Take 12 arsenic-doped crystals. We look for a change in volume per atom of 2.656 %, with a tolerance of 0.100 %. We calculate one crystal after another with PET-OMat-S+D3(BJ) in UPET.

From earlier calculations, we already know the distance to the site's neighbours of each candidate. Here they are.

| candidate | crystal structure | defect | mean distance to neighbours (Å) |
|---|---|---|---|
| WMoS4 | Cm | As-doped, cell of 36 atoms | 2.5618 |
| SrSi2 | P4_332 | As-doped, cell of 24 atoms | 2.4877 |
| ZrHfS4 | P-3m1 | As-doped, cell of 24 atoms | 2.6939 |
| Hf3Se5S | P3m1 | As-doped, cell of 36 atoms | 2.6457 |
| Si4SnC5 | I-4m2 | As-doped, cell of 50 atoms | 2.2273 |
| MoSeS | P-3m1 | As-doped, cell of 36 atoms | 2.5638 |
| Ga2SeS | P3m1 | As-doped, cell of 32 atoms | 2.4113 |
| Al2Se3 | Cc | As-doped, cell of 30 atoms | 2.3888 |
| SiGe | P3m1 | As-doped, cell of 36 atoms | 2.4411 |
| Sb2TeSe2 | R-3m | As-doped, cell of 35 atoms | 2.9488 |
| MoS2 | P6_3/mmc | As-doped, cell of 24 atoms | 2.5611 |
| Al5GaN6 | P31m | As-doped, cell of 36 atoms | 2.2551 |

We can lean on earlier results for arsenic-doped crystals. In those, the change in volume per atom is mostly smaller where the distance to the site's neighbours is larger. So we pick candidates with that in mind.

1. We start with As-doped Ga2SeS. The result is -0.224 %.
2. We fell short. So we pick As-doped Si4SnC5, which has a smaller distance to the site's neighbours of 2.2273 Å. The result is 2.695 %.

That is close enough to the target. This crystal is the one, and it took two runs to find.